At which biaxial strain in the (0001) plane does the mean nearest-neighbour distance of In2AsP (R3m) come to 2.601 Å, within 0.002 Å? I settle this with GFN1-xTB calculations in tblite. My calculations are restricted to the settings -3, -1.5, 0, +1.5 and +3 %, so I cannot evaluate any value in between.

My first calculation is at 0 %, with a result of 2.592 Å.

So far the value is too low. It is known that stretching a crystal usually moves its atoms apart. I therefore choose +1.5 % as the next setting and obtain 2.602 Å. The result lies within the tolerance. I end the search after two runs.